Using PBEsol in GPAW 26.7.0, we calculate the maximum gap near the Fermi level of 8 point defects in crystals that contain cadmium, one at a time, until we find one at 0.75 eV within 0.03 eV. Here are the values of distance to the site's neighbours for the candidates, known from earlier calculations.

\begin{tabular}{lrrr}
\hline
candidate & crystal structure & defect & mean distance to neighbours (Å) \\
\hline
Mg3ZnCd2Se6 & Cm & 16.7\% P & 2.508 \\
Cd4Te3Se & R3m & Sb-doped, cell of 32 atoms & 2.744 \\
CdSe & wurtzite & 25\% Be & 2.389 \\
MgCdO2 & P-4m2 & In-doped, cell of 32 atoms & 2.088 \\
CaCd2P2 & P-3m1 & As-doped, cell of 30 atoms & 2.824 \\
CsCdF3 & cubic perovskite & 25\% Al & 1.857 \\
Cd2PCl & R3m & S-doped, +2.4\% biaxial strain in the (0001) plane, cell of 28 atoms & 2.557 \\
CdTe & Imm2 & Sb-doped, +1\% biaxial strain in the (110) plane, cell of 32 atoms & 2.741 \\
\hline
\end{tabular}

Earlier results for point defects in crystals that contain cadmium show that those with a larger distance to the site's neighbours mostly have a smaller maximum gap near the Fermi level. We use this to guide the choice among the candidates. The first candidate is Sb-doped Cd4Te3Se, and its maximum gap near the Fermi level comes out at 0.37 eV. The result is below the target. We therefore move to a smaller distance to the site's neighbours and try S-doped Cd2PCl (2.557 Å), which gives 0.49 eV. From a straight line through the previous two results, the target should sit at a distance to the site's neighbours near 2.152 Å. The best match left is In-doped MgCdO2, whose distance to the site's neighbours is 2.088 Å, and it gives 0.75 eV. So this crystal is the one we were searching for, and we can stop here.